Effect of shear strain between [001] and [110] on the minimum direct gap of C (diamond)

This section determines the shear strain between [001] and [110] at which C (diamond) has a minimum direct gap of 7.68 eV, within 0.03 eV, using HISS in the unnamed code. For this search, the permitted settings are 0, +1.12, +2.25 and +3.38 % and no others.

The search begins at 0 %, which gives 7.87 eV. Because the opening run already used the outermost setting and came out too high, the search could move in one direction only. The next run used +1.12 %, with the result 7.67 eV. The target of 7.68 eV is met within the tolerance, and no further runs are needed.